For AlGaPN (P3m1), the pressure that gives a density of 3.919 g/cm³, within 0.010 g/cm³, is sought with PBE+D3 calculations in CP2K. The search is limited to runs at 0, 1.5, 3 and 6 GPa.

A first calculation at 0 GPa yields 3.728 g/cm³. It is known that pressure raises the density. With the current value too low, the next setting is 1.5 GPa, giving 3.780 g/cm³. A straight line through the last two runs reaches the target at about 5.5 GPa. The nearest available setting, 6 GPa, gives 3.924 g/cm³. This is within tolerance of the target, 3.919 g/cm³, and the search ends after three runs.